The target is an electronic permittivity of 1.8, within 0.1. The candidates are 12 crystals of space group I4/mmm. They are calculated one after the other with PBEsol in VASP. The minimum direct gap of every candidate has been calculated before. These values appear in the table.

```
candidate,minimum direct gap (eV)
Na6SeS2,2.212
K2Na3Cl5,4.811
Li6SeS2,3.292
Li2PdH4,1.990
Mg2ZnO3,3.318
CsBrF,2.655
K6SeS2,2.252
K2MgH2F2,4.659
Sr2ZrO4,3.257
Na2MgF4,6.010
Sr2TiO4,2.125
Cs2RbI3,3.824
```

Earlier work on crystals of space group I4/mmm links minimum direct gap to electronic permittivity. A larger minimum direct gap mostly comes with a lower electronic permittivity. The choice of candidates follows this.

K2Na3Cl5 is calculated first and gives 2.5. Since the result is too high, the next choice is Na2MgF4, with a larger minimum direct gap of 6.010 eV. The calculation gives 1.9. Its result lies within the tolerance of the target value, 1.8. This crystal is the one sought.